Goal: among 8 arsenic-doped crystals that contain lead, find one whose change in volume per atom is 0.491 % within 0.050 %. Calculations use PBEsol in GPAW, one crystal at a time.

Here is the distance to the site's neighbours of each candidate, taken from earlier calculations.

```
candidate  crystal structure                      defect  mean distance to neighbours (Å)
Pb4Se3S               P4/mmm  As-doped, cell of 32 atoms                             2.98
PbS2                  I4/mcm  As-doped, cell of 24 atoms                             2.24
SiGe2Pb                P-4m2  As-doped, cell of 32 atoms                             2.62
CdPbTeSe                 R3m  As-doped, cell of 28 atoms                             2.88
PbSnS2                  Pmmm  As-doped, cell of 24 atoms                             2.88
Pb4SeS3                 R-3m  As-doped, cell of 32 atoms                             2.94
Pb3SeS2                P-3m1  As-doped, cell of 24 atoms                             2.94
PbSe               rock salt  As-doped, cell of 32 atoms                             2.98
```

We use a trend from earlier results for arsenic-doped crystals that contain lead: where the distance to the site's neighbours is larger, the change in volume per atom is mostly smaller.

1. First candidate: As-doped Pb3SeS2, with -0.603 %.
2. The value is below the target. We move to a smaller distance to the site's neighbours and try As-doped SiGe2Pb (2.62 Å), which gives 0.487 %.

This is the crystal we wanted. We stop here.